At which share of Pt replaced by Sn does the density of PtTe2 (CdI2 type) reach 7.0 g/cm³, within 0.2 g/cm³? We answer this with SG4 calculations in VASP. We can only run the calculations at 0, 25, 50, 75 and 100 %.

At 0 %, the first result is 10.5 g/cm³. The value from the first run, made at the extreme setting, is too high. With only one direction left, we take 25 % next. The result is 9.5 g/cm³. The last step went the right way but not far enough, so we go further, to 75 %. It gives 7.8 g/cm³. A straight line through the last two runs reaches the target at about 99 %. The nearest available setting is 100 %, which gives 7.0 g/cm³. This is within the tolerance, so the search ends here.

Here is every run from the steps above, listed in the order we made them.

```
share replaced (%)	density (g/cm³)
0	10.5
25	9.5
75	7.8
100	7.0
```